# Searching among crystals that contain indium for a target transverse speed of sound

Which of 11 crystals that contain indium has a transverse speed of sound of 1.87 km/s, to within 0.08 km/s? To answer this, the transverse speed of sound is calculated with SevenNet-l3i5 in SevenNet for one candidate at a time.

Each candidate is listed below with its mean atomic mass, which does not need to be calculated.

| candidate | mean atomic mass (u) |
|---|---|
| In2NiPdSn4 (P-3m1) | 109 |
| In3CuAu2 (P-3m1) | 134 |
| InFeO3 (R3c) | 44 |
| GaInSb2 (P-4m2) | 107 |
| Ca2In2O5 (Pmm2) | 43 |
| MgGaInO4 (R3m) | 39 |
| Mg2GaInO5 (P6_3/mmc) | 35 |
| Na3Ga2In3N6 (P-6) | 45 |
| AlIn5Sb2As4 (C222) | 95 |
| Al2InAsP2 (P3m1) | 51 |
| GaInSe2 (P4/mmm) | 86 |

The choice is guided by a trend in earlier results for crystals that contain indium: those with a higher mean atomic mass mostly show a lower transverse speed of sound.

The search begins with GaInSb2, whose transverse speed of sound is calculated to be 1.66 km/s. Since the value falls short of the target, the next candidate should have a lower mean atomic mass. The choice falls on AlIn5Sb2As4 (95 u), which gives 1.90 km/s. This identifies the crystal sought, and the search concludes after two runs.